Searching crystals that contain ruthenium for a crystal with the formation energy I need

Among 9 crystals that contain ruthenium, I looked for one with a formation energy of -0.622 eV/atom (within 0.020 eV/atom), calculating the candidates one after another with PBEsol in VASP. For each candidate, the mean nearest-neighbour distance is known from previous calculations and is shown below.

```
candidate           mean nearest-neighbour distance (Å)
FeRuSiP (Pm)                                     2.2858
TaCo3Ru2 (P3m1)                                  2.5016
LiAl2Ru (Heusler)                                2.5891
Ni4Pt3RuSi8 (Pm)                                 2.3242
CaZrRuPbO6 (F-43m)                               2.1358
CoNi2RuGe4 (Pm)                                  2.3569
LiIn2Ru (Heusler)                                2.7830
NbPtRu2 (P4/mmm)                                 2.7303
NiPt2RuSi4 (Pm)                                  2.3808
```

In earlier results for crystals that contain ruthenium, those with a larger mean nearest-neighbour distance have mostly had a higher formation energy as well, and this guides the choice here. The search begins with NbPtRu2, for which the formation energy is -0.410 eV/atom. That is too high, so the next candidate should have a mean nearest-neighbour distance that is smaller: LiAl2Ru, with 2.5891 Å. It gives -0.474 eV/atom. A linear estimate from the last two results points to a mean nearest-neighbour distance of roughly 2.2626 Å. The nearest remaining crystal is FeRuSiP (2.2858 Å), and its result is -0.627 eV/atom. This is the crystal we were looking for, so the search stops here.